Using MACE with MACE-MPA-0, we looked for the biaxial strain in the (010) plane at which TiMo2 (Fmmm) attains a density of 8.274 g/cm³, accepting results within 0.005 g/cm³. Runs are available at 0, +0.5, +1 and +1.5 % and at no other settings.

At 0 %, the starting point, the result is 8.383 g/cm³.

The value so far is too high. Since stretching a crystal usually lowers its density, the next run moved to +0.5 %, which gave 8.345 g/cm³.

Following a straight line through the two most recent runs, we expect the target around +1.43 %. At +1.5 %, the nearest available setting, we obtain 8.273 g/cm³.

This is close enough to 8.274 g/cm³ to satisfy the tolerance, and the search stops at this point.